Of 12 crystals that contain titanium, the one whose density of states near the Fermi level equals 0.767 states/eV per atom to within 0.020 states/eV per atom is to be identified. Calculations are done singly, with LDA using SIESTA 5.4.2.

The candidates and their mean nearest-neighbour distance, as obtained in earlier calculations, are as follows.

| candidate | structure | mean nearest-neighbour distance (Å) |
|---|---|---|
| TiRh7 | Fm-3m | 2.66 |
| Ba2TiNbO6 | P4/mmm | 2.15 |
| TiTaW5Mo | R3m | 2.69 |
| TiBiO3 | R3m | 2.10 |
| TiP | rock salt | 2.45 |
| TiTaRu2 | P4/mmm | 2.64 |
| TiNbSeS3 | P3m1 | 2.45 |
| TiMoSe3S | P3m1 | 2.49 |
| TiRu4Mo3 | Cmmm | 2.56 |
| TiAlWC | P-3m1 | 2.25 |
| TiAlAg2 | P4mm | 2.76 |
| TiMo | CsCl type | 2.69 |

In earlier work on crystals that contain titanium, crystals with a larger mean nearest-neighbour distance have mostly shown a higher density of states near the Fermi level. The next candidate is chosen with this in mind.

The search began with TiRu4Mo3. Its density of states near the Fermi level came out as 0.597 states/eV per atom.

Too low. Following the rule of thumb, TiRh7 was chosen next for its larger mean nearest-neighbour distance of 2.66 Å, and it gave 0.834 states/eV per atom.

A linear estimate from the last two results placed the target at a mean nearest-neighbour distance of about 2.63 Å. The nearest candidate left was TiTaRu2 (2.64 Å), which gave 0.762 states/eV per atom.

This identifies the crystal in question, and no further candidates were examined.